The aim is to find the pressure at which the density of CoNi2Ru2Si10 (R3m) reaches 5.48 g/cm³, within 0.02 g/cm³. This is determined by calculations with r2SCAN in VASP 6.6.1. Calculations are available only at the following settings: 0, 4, 8 and 12 GPa.

The first run, at 0 GPa, gives 5.37 g/cm³. The present value is too low. As pressure raises the density, the appropriate next setting is 8 GPa. The calculation at this setting gives 5.59 g/cm³. On a linear estimate from the last two runs, the target lies near 4.0 GPa. The closest setting available is 4 GPa, and the result there is 5.49 g/cm³. This result is within the tolerance, and the search ends after three runs.